In this exercise, the effective electron mass of 12 crystals of three elements is calculated candidate by candidate with LDA in GPAW, until one is found at 0.495 mₑ within 0.030 mₑ. It should be mentioned that the crystal structures had been relaxed with r2SCAN before these values were calculated.

We begin from the values of minimum direct gap found in earlier calculations, which are given for each candidate in the table.

| candidate | minimum direct gap (eV) |
|---|---|
| AlGa3O6 (R3) | 3.542 |
| B2PN (P-4m2) | 1.186 |
| TaTl3O4 (I-43m) | 2.724 |
| Zn2CdSe3 (P3m1) | 0.537 |
| SnSiO4 (F-43m) | 2.862 |
| AlGa5N6 (R3) | 2.411 |
| TiRhAs (half-Heusler) | 1.564 |
| Al6AsP5 (C222) | 1.413 |
| ZrGeO4 (P4/nbm) | 3.544 |
| BaAg2O2 (I4_1/amd) | 1.756 |
| ZnSiAs2 (I-42d) | 0.965 |
| LiInS2 (I4_1/amd) | 1.453 |

Since earlier results for crystals of three elements show that a larger minimum direct gap mostly accompanies a larger effective electron mass, we let the minimum direct gap guide the choice.

Starting with TaTl3O4, we obtain 0.455 mₑ.

Too low a value calls for a larger minimum direct gap. The next candidate is SnSiO4, at 2.862 eV, and it yields 0.514 mₑ.

The result matches the target of 0.495 mₑ within the tolerance, so this is the crystal we were looking for.